Work function across films that contain phosphorus: looking for a match

Using PBEsol in VASP, I compute the work function of one candidate after another among 9 films that contain phosphorus until one is at 4.808 eV to within 0.030 eV. From earlier calculations I already have the mean nearest-neighbour distance of each candidate:

<table>
<tr><th>candidate</th><th>crystal structure</th><th>film</th><th>mean nearest-neighbour distance (Å)</th></tr>
<tr><td>Rh2P(111)</td><td>antifluorite</td><td>19.0 Å</td><td>2.3652</td></tr>
<tr><td>ZrCuSiP(100)</td><td>P4/nmm</td><td>5.3 Å</td><td>2.4295</td></tr>
<tr><td>CrP2(100)</td><td>C2/m</td><td>7.1 Å</td><td>2.2963</td></tr>
<tr><td>TaNbAsP(100)</td><td>Imm2</td><td>6.7 Å</td><td>2.4712</td></tr>
<tr><td>Ni2P(10-10)</td><td>P-62m</td><td>20.1 Å</td><td>2.2181</td></tr>
<tr><td>AsP(11-20)</td><td>R3m</td><td>16.3 Å</td><td>2.3515</td></tr>
<tr><td>MoP2(010)</td><td>Cmc2_1</td><td>11.2 Å</td><td>2.2649</td></tr>
<tr><td>ZrRuP(010)</td><td>Pnma</td><td>5.8 Å</td><td>2.4503</td></tr>
<tr><td>Ca2P(10-11)</td><td>R-3m</td><td>3.5 Å</td><td>2.7075</td></tr>
</table>

From what I have seen before for films that contain phosphorus, the work function tends to fall as the mean nearest-neighbour distance rises. I pick candidates on that basis.

1. For Rh2P(111), the first candidate, the result is 4.739 eV.
2. The result is below the target, so I picked CrP2(100), with a smaller mean nearest-neighbour distance of 2.2963 Å. Result: 4.695 eV.
3. With CrP2(100) the result got further from the target, so the mean nearest-neighbour distance alone does not decide it. To bring the value up I chose MoP2(010), whose mean nearest-neighbour distance of 2.2649 Å is smaller. Its result is 4.832 eV.

That matches 4.808 eV within tolerance, so I have my crystal.